Question: which of 12 crystals of space group Imm2 has a longitudinal speed of sound of 6.33 km/s, within 0.20 km/s? The longitudinal speed of sound is calculated with SevenNet-l3i5 in SevenNet, one candidate at a time. We start from known values. Earlier calculations give the following mean nearest-neighbour distance for the candidates:

| candidate | mean nearest-neighbour distance (Å) |
|---|---|
| AlB2N3 | 1.627 |
| Mg2Hg3O5 | 2.083 |
| TiNbO4 | 1.910 |
| Al4Ag3AuO8 | 1.982 |
| TaSi2C3 | 1.934 |
| SiGeSnPbO8 | 1.881 |
| Zn3Sn2O5 | 2.047 |
| AlB2P3 | 2.030 |
| AlB2Sb3 | 2.382 |
| AlB2As3 | 2.141 |
| NbIr2RuO8 | 1.997 |
| W2MoSi4Ge2 | 2.647 |

For crystals of space group Imm2, a larger mean nearest-neighbour distance mostly goes with a lower longitudinal speed of sound. We use this to pick the next candidate. The first candidate is AlB2Sb3. Its longitudinal speed of sound comes out at 4.58 km/s. Too low. Next comes a crystal with a smaller mean nearest-neighbour distance, AlB2As3 (2.141 Å). Result: 5.35 km/s. By a linear estimate the target lies at a mean nearest-neighbour distance near 1.834 Å. Among those left, SiGeSnPbO8 is closest (1.881 Å). Its result: 6.55 km/s. The last two results define a straight line. It meets the target near a mean nearest-neighbour distance of 1.929 Å. Closest left: TaSi2C3, at 1.934 Å, giving 6.44 km/s. This is the crystal that was sought.